# Finding the strain along [1-100] under uniaxial stress that gives TaNbVN3 (P3m1) the wanted mean nearest-neighbour distance

The aim here is to find the strain along [1-100] under uniaxial stress at which TaNbVN3 (P3m1) has a mean nearest-neighbour distance of 2.1273 Å, within 0.0005 Å. The calculations use LDA in VASP. The available runs cover -1, 0, +1 and +2 %, and nothing in between or beyond.

The first run, at +1 %, gives 2.1370 Å. The value so far is too high. Since stretching a crystal usually moves its atoms apart, the next setting to try is 0 %, which gives 2.1366 Å.

Still short of the target, though moving the right way. Going on to −1 % gives 2.1270 Å. That result is within the tolerance, which ends the search. Between the runs, an interpolated estimate for exactly 2.1273 Å is about −0.97 %.